The mean nearest-neighbour distance of LiZr4N4Cl4 (R-3m) should come to 2.289 Å, within 0.001 Å. I search over the biaxial strain in the (0001) plane, with PBE+D3(BJ) in VASP. I have no settings other than -1.5, -0.75, 0, +0.75 and +1.5 % to work with.

The first run, at −0.75 %, gives 2.294 Å. The value so far is too high. Since stretching a crystal usually moves its atoms apart, I moved to −1.5 %, which gave 2.289 Å. That is within the tolerance, so I stop here.